Screening crystals of space group Imm2 for a target density

The task is to pick out, among 11 crystals of space group Imm2, one with a density of 6.7 g/cm³, within 0.1 g/cm³. Each candidate is calculated in turn with rev-vdW-DF2 in CP2K.

The mean atomic mass of all candidates is already available and is shown below.

```
candidate,mean atomic mass (u)
BiSbTe2Se,133
Nb2WMoSe8,91
CsRbPdBr5F,83
B2SbN,39
W3MoSe2S6,83
Ga2InP3,58
Ga3SbAs2,80
Al3SbAs2,59
W3SnS8,77
In3SbAs2,103
GaIn2N3,57
```

In earlier calculations on crystals of space group Imm2, a higher mean atomic mass has mostly been accompanied by a higher density, which gives the search a sensible direction.

First in line is W3MoSe2S6, with a calculated density of 7.3 g/cm³.

That is too high, so the next candidate should have a lower mean atomic mass: W3SnS8, with 77 u. It gives 6.6 g/cm³.

That falls inside the tolerance, so this is the crystal the search set out to find.